A chosen ionisation energy sought among films that contain tin

The question was which of 9 films that contain tin has an ionisation energy of 4.60 eV, within 0.10 eV. The ionisation energy was calculated with PBEsol in GPAW 26.7.0, for one candidate at a time. The calculations were done on structures that had previously been relaxed with PBE.

Listed below is the band gap of each candidate, taken from earlier calculations.

```json
[
  {"candidate": "Li2SnN2(10-11)", "crystal structure": "P-3m1", "film": "5.1 Å", "band gap (eV)": 1.1},
  {"candidate": "SnO2(100)", "crystal structure": "–", "film": "7 Å, O at the surface", "band gap (eV)": 1.5},
  {"candidate": "SnSiO4(100)", "crystal structure": "P2_1", "film": "9.3 Å", "band gap (eV)": 2.5},
  {"candidate": "PbSnS2(10-10)", "crystal structure": "R-3m", "film": "7.3 Å", "band gap (eV)": 0.8},
  {"candidate": "GeSnSb2Te5(010)", "crystal structure": "Cm", "film": "12.4 Å", "band gap (eV)": 0.6},
  {"candidate": "TiSnPb2O6(100)", "crystal structure": "I4/m", "film": "11.4 Å", "band gap (eV)": 1.9},
  {"candidate": "HfSnO4(110)", "crystal structure": "C2/m", "film": "11.3 Å", "band gap (eV)": 2.3},
  {"candidate": "GeSnO4(010)", "crystal structure": "P2_12_12", "film": "10.2 Å", "band gap (eV)": 1.3},
  {"candidate": "SiGe2Sn3C6(010)", "crystal structure": "Cm", "film": "15.3 Å", "band gap (eV)": 0.4}
]
```

For films that contain tin, a larger band gap has been found in earlier results to go mostly with a higher ionisation energy. The choice was guided by this. First, SnO2(100) was calculated, with a result of 7.84 eV. The result exceeded the target, and GeSnSb2Te5(010), whose band gap was 0.6 eV, was chosen for its smaller band gap. It gave 4.48 eV. To bring the result up, PbSnS2(10-10) was taken next, as its band gap of 0.8 eV is larger. It gave 5.06 eV. No crystal meeting the criteria was identified in three runs. A band gap in the range 0.6 eV to 0.8 eV is indicated by the results and by the rule used for the search, but no candidate that has not yet been tried lies in that range. The best result, 4.48 eV, was obtained for GeSnSb2Te5(010).